The aim is to identify which of 12 crystals that contain sulfur has a minimum direct gap of 1.637 eV, to within 0.060 eV. The minimum direct gap is calculated with SCAN in VASP, one candidate at a time. The crystal structures used in these calculations had previously been relaxed with r2SCAN+D3(BJ). Each candidate is listed below together with its mean atomic mass, which is already known.

```
candidate     structure  mean atomic mass (u)
ZrHf2TiSe6S2         Cm                 86.17
Ga2In2Se3S         P3m1                 79.76
Zr2PtSnS8          C2/m                 62.73
WMo3S8             Pmm2                 60.68
Sb2S2O             C2/m                 64.73
WS2                 R3m                 82.65
Bi2Sb2Te5S           Cm                133.15
Pt4Se5S3           P3m1                105.95
W2MoS6               Cm                 72.89
GeSnSe3S             Pm                 76.72
MoSeS            P6_3mc                 68.99
HfPt2S6           P-31m                 84.56
```

As earlier results for crystals that contain sulfur show, those with a higher mean atomic mass mostly have a smaller minimum direct gap, and this relationship informs the order in which candidates are examined. As the first candidate, Ga2In2Se3S is calculated, yielding a minimum direct gap of 0.966 eV. This value is too low, so a crystal with a lower mean atomic mass is considered next: Zr2PtSnS8, whose mean atomic mass is 62.73 u. It gives 1.271 eV. To raise the result, a candidate with a lower mean atomic mass is selected, namely WMo3S8 (60.68 u). It yields 1.670 eV. The deviation from the target lies within the tolerance. This crystal is accordingly the one sought, found after three runs.